At what biaxial strain in the (001) plane does the mean nearest-neighbour distance of YScTa2O8 (P2) reach 1.9852 Å, within 0.0004 Å? Calculations with SevenNet-l3i5 in SevenNet are used to answer this. Calculations are available only at -1.6, -0.8, 0, +0.8 and +1.6 %.

The first run, at 0 %, gives 1.9815 Å. Given that stretching a crystal usually moves its atoms apart and that the present value is too low, the next run uses +0.8 %. Its result is 1.9835 Å. A straight line through the last two runs reaches the target at about +1.48 %. The nearest available setting is +1.6 %, which gives 1.9852 Å. The result lies within the tolerance, so the search stops here.